We look for the biaxial strain in the (100) plane that brings the static permittivity of SiGeO4 (Cmmm) to 12.98, allowing a tolerance of 0.09. The calculations use PBE in VASP. Since calculations could be done at -1, -0.5, 0, +0.5 and +1 % only, the question must be answered among these values.

A first calculation at 0 % yields 13.41.
The value is above the target. With only one point we cannot tell the direction, so we try +1 % as well, which gives 14.56.
A linear estimate based on the last two results gives about −0.37 %. The closest setting available is −0.5 %, and there the result is 13.01.
Since this is within the tolerance of the target value, the search is complete after three runs.